**Screening crystals of space group Pm-3m for a given electron–phonon coupling constant**

Which of 9 crystals of space group Pm-3m has an electron–phonon coupling constant of 0.315, within 0.020? To answer this, I calculated the electron–phonon coupling constant of one candidate after another with r2SCAN in the unnamed plane-wave code. Earlier calculations provide the Drude plasma energy for each candidate, as listed in the following table.

```
candidate  Drude plasma energy (eV)
La3MgO                        4.361
Lu4O                          3.889
MgSc3O                        2.843
Ca3MgO                        3.868
La3ScO                        4.250
ScRh3B                        3.705
Zr4O                          4.742
InNi3N                        3.011
La3SnO                        4.750
```

For crystals of space group Pm-3m, earlier calculations show that the electron–phonon coupling constant mostly rises with the Drude plasma energy: a higher Drude plasma energy usually comes with a larger electron–phonon coupling constant. This guided my choice. The first candidate is InNi3N, whose electron–phonon coupling constant comes out as 0.252. Because this is too low, I picked ScRh3B next, with a higher Drude plasma energy (3.705 eV). The calculation yields 0.312. This crystal is therefore the one I was looking for.